The following runs, performed with HSE06 in VASP, seek the pressure that brings the change in volume per atom of CuInS2 (I-42d) to −7.0 %, with a tolerance of 0.2 %. Calculations are available only at the following settings: 1.5, 3, 4.5 and 6 GPa.

A first calculation at 1.5 GPa returns −2.3 %. At the extreme setting used first, the value was too high. This leaves only the settings on one side to be tried. The run at 3 GPa gives −4.1 %. Linear estimation from the two latest results suggests a setting of about 5.4 GPa. The nearest one available, 6 GPa, returns −7.1 %. This lies within the tolerance around the target of −7.0 %, and the search ends after three runs.